Screening crystals that contain magnesium for a target elastic constant C11

The task is to find, among 10 crystals that contain magnesium, a crystal whose elastic constant C11 is 220 GPa to within 5 GPa. The elastic constant C11 is computed with PET-MAD-S 1.6 in UPET, one crystal after another.

The table below lists the mean nearest-neighbour distance for each candidate, taken from earlier calculations.

| candidate | mean nearest-neighbour distance (Å) |
|---|---|
| LaMg (CsCl type) | 3.4487 |
| MgSe (zinc blende) | 2.5786 |
| BaMgCl2F2 (R-3m) | 2.6135 |
| Li6MgI8 (Fm-3m) | 2.9651 |
| MgCd3Se2S2 (P3m1) | 2.5482 |
| MgPb2F6 (P-3m1) | 2.2734 |
| K2Mg2SbP (P4mm) | 2.9941 |
| MgZn4O5 (I-4m2) | 1.9703 |
| MgZnCd4S6 (P3m1) | 2.4664 |
| KMgF3 (cubic perovskite) | 2.1523 |

Among crystals that contain magnesium, a larger mean nearest-neighbour distance has so far mostly gone with a lower elastic constant C11. This guides the choice of the next candidate.

Our first candidate, BaMgCl2F2, gives 6 GPa. With the value too low, the next choice is MgZn4O5, which has a smaller mean nearest-neighbour distance of 1.9703 Å and gives 220 GPa. The search ends here, since this is the crystal we wanted.